## Pressure as a handle on the lattice parameter c of La2Al6AuPt (Cm)

Using PBE in VASP, we vary the pressure for La2Al6AuPt (Cm) until its lattice parameter c comes to 8.69 Å, within 0.01 Å. The set of possible settings is limited to 0, 1, 2 and 4 GPa.

Our first run is at 0 GPa. It yields 8.76 Å.

Our value is too high. It is known that pressure usually shortens the lattice parameters. Following that, we try 1 GPa and obtain 8.73 Å.

A linear estimate from the last two runs puts the target near 2.3 GPa. We run at 2 GPa, the closest setting available, and get 8.69 Å.

This result is close enough to 8.69 Å, so we stop here.

The table below lists every run described above, in the order in which it was made.

| pressure (GPa) | c (Å) |
|---|---|
| 0 | 8.76 |
| 1 | 8.73 |
| 2 | 8.69 |